Which of the crystals of four elements comes closest to a target elastic constant C13?

Which of 10 crystals of four elements has an elastic constant C13 of 35.11 GPa, within 3.00 GPa? The elastic constant C13 is calculated with PBE in the unnamed code, one candidate at a time. From earlier calculations we already know the mean nearest-neighbour distance of every candidate. These values are collected in the following table.

```
candidate           mean nearest-neighbour distance (Å)
In2BSb2P (P3m1)                                  2.4581
ZnSnSeS (P3m1)                                   2.5239
Sr2ZrVO6 (P4/mmm)                                2.1381
Mg4SiSn3As8 (P3m1)                               2.5227
Hf2Si2PI (P4mm)                                  2.6850
CaMgNb2P4 (P4/mmm)                               2.6026
Y2ScGaN4 (I4/mmm)                                2.3202
Mg4Si3SnN8 (P3m1)                                1.8381
CdHgTeSe (P3m1)                                  2.7502
BaNb2PbO6 (P4/mmm)                               2.2203
```

We can be guided by a trend seen before in crystals of four elements: those with a larger mean nearest-neighbour distance mostly have a lower elastic constant C13. Our first choice is ZnSnSeS, which gives 4.10 GPa. Since the value is too low, we look for a smaller mean nearest-neighbour distance. Y2ScGaN4, at 2.3202 Å, gives 101.99 GPa. A straight line through the last two results puts the target at a mean nearest-neighbour distance of about 2.4594 Å. Of the remaining crystals, In2BSb2P comes nearest (2.4581 Å), and it gives 34.73 GPa. The result fits the target of 35.11 GPa, so this is the crystal we wanted. In all, the search took three runs.